Which of 10 crystals of space group I-4m2 has a volume per atom of 8.9 Å³, within 0.7 Å³? The volume per atom is calculated with PET-OMat-S in UPET, one candidate at a time. For all candidates, the mean atomic mass is known in advance:

```
candidate   mean atomic mass (u)
Zn4CdTe5                  101.19
MnCuSb                     80.08
Sr2MnReBi4                156.54
BaMgTa2N4                  72.45
Ga5In3Sb8                 104.20
Ga2SbP3                    59.02
CoRuB2                     45.41
LaCoPtSi2                  89.82
ZnCd2Se3                   87.85
GeSb2Te2S2                 90.78
```

Among crystals of space group I-4m2, a higher mean atomic mass has mostly gone with a larger volume per atom in earlier results, and the search uses this.

Starting with ZnCd2Se3, the volume per atom comes out at 27.7 Å³.

Since that is too high, CoRuB2, with a lower mean atomic mass of 45.41 u, is next. Result: 8.9 Å³.

The crystal fits the target 8.9 Å³. The search is finished.